Tuning the elastic constant C12 of ZrN (rock salt) by pressure

The aim was to find the pressure that brings the elastic constant C12 of ZrN (rock salt) to 118 GPa, within 1 GPa. I calculated it with PBEsol in VASP. My runs can be set up at 0, 2.5, 5 and 10 GPa and nowhere else.

The first run, at 0 GPa, gives 113 GPa.

My first run used a setting at one end of the range, and its value came out too low. That leaves only the settings on one side, so I ran 2.5 GPa next. It gives 117 GPa.

The result meets the target of 118 GPa within the tolerance, so the search ends after two runs.